Which biaxial strain in the (10-10) plane gives Pd2Ge (P-62m) the wanted density

Which biaxial strain in the (10-10) plane puts the density of Pd2Ge (P-62m) at 10.44 g/cm³, allowing 0.02 g/cm³ either way? Runs with PBEsol in Quantum ESPRESSO provide the answer. Runs were possible at a fixed set of values, namely 0, +1.5, +3 and +4.5 %.

The search begins at 0 %, which gives 10.71 g/cm³. The value stands too high at this point. Because stretching a crystal usually lowers its density, the right move is clear. The search goes to +3 %. There it finds 10.48 g/cm³. The last step went the right way, but not far enough. The next run goes further, to +4.5 %, and gives 10.38 g/cm³. The target of 10.44 g/cm³ sits between two neighbouring settings, +3 % and +4.5 %. Both results stay outside the tolerance. So the search ends without a hit. The closest result belongs to +3 %: 10.48 g/cm³. A straight line between the two points meets the target at about +3.6 %.